The question is at which share of Cl replaced by F the mean nearest-neighbour distance of NaCl (rock salt) reaches 2.77 Å, within 0.03 Å. I answer it with PBE calculations in SIESTA. For this check, calculations are possible at 0, 25, 50, 75 and 100 % only, and I cannot add intermediate settings.

My first setting was 50 %, which gives 2.65 Å. That is too low, and one run does not tell me which direction to go, so I tried 75 % next. It gives 2.53 Å.

From the last two runs, a linear estimate points to about 25 %, so I chose 25 % as the nearest available setting. It gives 2.77 Å. That is within tolerance, so I stopped there.